At which pressure does the lattice parameter a of GeSnO4 (P321) reach 5.2894 Å, within 0.0070 Å? We answer this with r2SCAN calculations in VASP 6.6.1. Only the settings 0, 0.5, 1 and 2 GPa are admissible for the calculations.

Starting from 0 GPa, the calculation gives 5.3675 Å. The value obtained so far is too high. It is known that pressure usually shortens the lattice parameters, so the search moves to 0.5 GPa and obtains 5.3285 Å.

A straight line through the last two runs reaches the target at about 1.00 GPa. The nearest available setting, 1 GPa, gives 5.2926 Å. The result is close enough to the target of 5.2894 Å, so no further runs are needed.